A crystal with a chosen Young's modulus among crystals that contain gold

Using PET-OMAD-S in UPET, we calculate the Young's modulus of 9 crystals that contain gold one after another until one reaches 25.39 GPa within 5.00 GPa. The following table gives the volume per atom of each candidate as obtained in earlier calculations.

```
candidate   structure  volume per atom (Å³)
Mg4AgAu3        Im-3m                 17.31
Cu6AuPd         Fm-3m                 12.48
Hf2Au          I4/mmm                 19.84
RbAu3IN          P3m1                 28.92
HfZnAu2       Heusler                 17.10
Ta3Au           Pm-3n                 17.34
Cu2AuPdSn2       Cmmm                 16.96
BeAu        CsCl type                 12.57
ScAuTeS          Pmm2                 22.01
```

The choice follows a trend from earlier results for crystals that contain gold: those with a larger volume per atom mostly show a lower Young's modulus. The first candidate, Mg4AgAu3, gives 83.34 GPa. Since the result is too high, the next candidate has a larger volume per atom. For ScAuTeS (22.01 Å³), we obtain 73.95 GPa. Being above the target, this points to a crystal with a larger volume per atom, and RbAu3IN, at 28.92 Å³, yields 18.83 GPa. Search terminated without result. From the results so far and the search rule, the sought crystal should have a volume per atom between 22.01 Å³ and 28.92 Å³. None of the untried candidates falls in this interval. Closest value obtained: 18.83 GPa, for RbAu3IN.